**Screening crystals that contain ruthenium by maximum zone-centre phonon frequency without LO shift**

Which of 11 crystals that contain ruthenium has a maximum zone-centre phonon frequency without LO shift of 395.0 cm⁻¹, within 10.0 cm⁻¹? The maximum zone-centre phonon frequency without LO shift was calculated with PET-OMAD-S in UPET, one candidate at a time.

The table below gives the mean atomic mass of each candidate, which is known beforehand.

\begin{tabular}{lr}
\hline
candidate & mean atomic mass (u) \\
\hline
Al6CuRu5 (Cmmm) & 60.9 \\
LuRu2Si2 (I4/mmm) & 86.7 \\
RuO2 (rutile) & 44.4 \\
Be2PtRu (P4/mmm) & 78.5 \\
Al3CuPtRu (Pmmm) & 73.4 \\
MgRu (P4/mmm) & 62.7 \\
ZrNiRuSi2 (I-4m2) & 61.4 \\
CuRu (P4/mmm) & 82.3 \\
TaNbRuW (F-43m) & 139.7 \\
ZrHfRu2Sb2 (R3m) & 119.2 \\
Ru3Mo2 (P3m1) & 99.0 \\
\hline
\end{tabular}

Among crystals that contain ruthenium, a higher mean atomic mass has mostly gone with a lower maximum zone-centre phonon frequency without LO shift in earlier results, and the search uses this.

1. The search begins with ZrNiRuSi2, which gives 508.3 cm⁻¹.
2. That is too high, so a crystal with a higher mean atomic mass comes next: CuRu, with a mean atomic mass of 82.3 u. It gives 247.8 cm⁻¹.
3. The last two results, joined by a straight line, suggest a mean atomic mass of about 70.5 u. The nearest candidate still available is Al3CuPtRu at 73.4 u. It gives 388.6 cm⁻¹.

The search is finished: this is the crystal that was sought, found after three runs.